Question: at which biaxial strain in its plane does the mean nearest-neighbour distance of MoS2 (single layer) reach 2.405 Å, within 0.002 Å? Calculations with PBE in CP2K answer it. Runs are possible only at the following settings: -2.4, -1.2, 0, +1.2 and +2.4 %.

The first run, at 0 %, gives 2.422 Å. The result so far is too high. As stretching a crystal usually moves its atoms apart, the search moves to -2.4 %, which yields 2.405 Å. That is within the tolerance. The search stops here, after two runs.